**Search over biaxial strain in the (001) plane for a target maximum zone-centre phonon frequency without LO shift in WMoO6 (P4mm)**

At which biaxial strain in the (001) plane does WMoO6 (P4mm) attain a maximum zone-centre phonon frequency without LO shift of 1047.0 cm⁻¹, within 3.0 cm⁻¹? The question was addressed by a series of PBEsol calculations in GPAW. No settings other than -2.4, -1.6, -0.8 and 0 % are accessible in the calculations.

The first run, at 0 %, gave 999.1 cm⁻¹. The first run was made at the extreme end of the available settings, and its result was too low. Only settings on one side therefore remain, and -1.6 % was taken next. It gave 1045.8 cm⁻¹. The required value of 1047.0 cm⁻¹ is reproduced within the tolerance. No further settings were tried.